### Tuning the uniaxial stress of AgF (rock salt) by strain along [001] under uniaxial stress

Which strain along [001] under uniaxial stress gives AgF (rock salt) a uniaxial stress of 0.8 GPa, within 0.1 GPa? Runs with LDA in VASP settle it. The available settings are -2.4, -1.2, +1.2 and +2.4 %, and no others can be run.

Starting at +1.2 % gives 0.3 GPa. +2.4 % comes next, because more stretching needs more tensile stress and the value so far is too low. It gives 0.8 GPa. This meets the target of 0.8 GPa within the tolerance, and the search ends after two runs.